A prescribed maximum zone-centre phonon frequency without LO shift for Si7Ge (P-4m2) and the biaxial strain in the (001) plane required to reach it

The biaxial strain in the (001) plane at which the maximum zone-centre phonon frequency without LO shift of Si7Ge (P-4m2) attains 500 cm⁻¹, to within 1 cm⁻¹, is to be determined. For this purpose, calculations are carried out with PBE using VASP. The settings open to calculation are restricted to -3, -2, -1 and 0 %.

The first run, at 0 %, gives 492 cm⁻¹.
A value that is too low was obtained in the first run, which used the end point of the range of settings. The remaining settings all lie on one side of it, and -1 % is taken next. It gives 500 cm⁻¹.
This value lies within the tolerance of the target, so the search is concluded after two runs.